**The maximum zone-centre phonon frequency without LO shift of crystals that contain boron and the search for a target value**

The aim is to find, among 9 crystals that contain boron, a crystal whose maximum zone-centre phonon frequency without LO shift is 678.01 cm⁻¹ within 20.00 cm⁻¹. Each candidate is calculated in turn with PET-OMAD-S in UPET. Each candidate comes with a known mean atomic mass:

\begin{tabular}{lrr}
\hline
candidate & structure & mean atomic mass (u) \\
\hline
InB2Sb3 & P3m1 & 83.62 \\
ScAlBN3 & P3m1 & 20.79 \\
ScBN2 & Pna2\_1 & 20.95 \\
LaRh3B & Pm-3m & 91.69 \\
ReB2 & P6\_3/mmc & 69.28 \\
FeW2B2 & Immm & 89.03 \\
NaAgB2Se4 & I422 & 58.55 \\
CaSnBN & P4/nmm & 45.90 \\
InB3Sb4 & Pmm2 & 79.29 \\
\hline
\end{tabular}

The choice rests on earlier results for crystals that contain boron, in which a higher mean atomic mass mostly comes with a lower maximum zone-centre phonon frequency without LO shift. Calculated first, ScAlBN3 gives a maximum zone-centre phonon frequency without LO shift of 1029.84 cm⁻¹. The result is too high. Next is NaAgB2Se4, whose mean atomic mass is higher at 58.55 u, and it gives 676.10 cm⁻¹. This crystal meets the target within the tolerance, which ends the search.